For MgSiP2 (I-42d), we search for the strain along [001] under uniaxial stress that brings the band gap to 1.73 eV within 0.01 eV. Each run is an SCAN calculation in VASP. Only the settings -1.6, -0.8, 0, +0.8 and +1.6 % can be computed, and the search is restricted to these values.

A first run at -0.8 % yields 1.57 eV. Since the result is too low and the direction is not yet known, a second run follows at 0 %, giving 1.62 eV. Drawing a straight line through the last two results, we expect the target at about +1.76 %. The nearest setting we can use is +1.6 %, and it gives 1.73 eV. This meets the target of 1.73 eV within the tolerance, so no further runs are needed.